Calculations with PBE+D3(BJ), run in VASP 6.6.1, are used here to find the strain along [001] under uniaxial stress that brings the volume per atom of As (Cmce) to 21.512 Å³ within 0.030 Å³. Not every setting is open to calculation. Runs can be carried out at -1.5, 0, +1.5 and +3 % only.

A first calculation is made at 0 %. It returns 21.724 Å³.
It is well established that stretching a crystal usually gives it more volume. Given that the current value is too high, −1.5 % is the natural next choice, and it yields 21.519 Å³.
That meets the target within the tolerance, so no further runs are needed.